For Ba2SnO4 (I4/mmm), the aim is a density of 6.78 g/cm³ within 0.01 g/cm³. The pressure is varied, and each setting is calculated with PBEsol in VASP 6.6.1. We were able to run the calculations at 0, 1.5, 3 and 4.5 GPa, and at no other settings.

The first run, at 0 GPa, gives 6.69 g/cm³.

Because pressure raises the density, a result that is too low tells us which side of the range to try next. We therefore choose 1.5 GPa and obtain 6.78 g/cm³.

This is within the tolerance, and the search ends with two runs in total.